## Finding the biaxial strain in the (001) plane that gives Sn (diamond) a chosen density

For Sn (diamond), we look for the biaxial strain in the (001) plane that gives a density of 5.662 g/cm³ within 0.007 g/cm³. The density is calculated with PET-OMAD-S, using UPET 0.3.1. For this question, the set of allowed settings is fixed: -3, -2, -1 and 0 %.

The first setting tried is -1 %, which gives 5.718 g/cm³. The next run uses 0 % and gives 5.666 g/cm³. This choice follows from two facts: the value so far is too high, and stretching a crystal usually lowers its density. The result meets the target of 5.662 g/cm³ within the tolerance. The search stops here.